Finding a target minimum direct gap among crystals that contain indium

The search covers 11 crystals that contain indium and looks for a minimum direct gap of 0.365 eV ± 0.090 eV. Each candidate gets its own r2SCAN calculation in VASP 6.6.1. A prior relaxation with PBEsol supplies the structures used here.

For every candidate, the mean atomic mass is known in advance:

```
candidate    structure  mean atomic mass (u)
AlIn2Cu3O6        C2/m                    45
YAl4InN6            Cm                    33
LiIn2AgTe4         I-4                   107
ScAl2InN4          R3m                    34
Al2In5N7            C2                    52
AlInCu2Se4         I-4                    73
Al3In3As2P4         Cm                    58
Sc2AlIn2N5         R3m                    42
AlGaInAs3         P3m1                    73
ZnIn2Te4        spinel                   115
In2BP3           I-4m2                    56
```

For crystals that contain indium, earlier results link a higher mean atomic mass to a smaller minimum direct gap in most cases. The search uses this to pick candidates. The first candidate is ScAl2InN4, with a minimum direct gap of 2.901 eV. That is too high, so the next candidate has a higher mean atomic mass: ZnIn2Te4, at 115 u. It gives 0.380 eV. The value falls within the tolerance, which makes this the crystal the search looks for.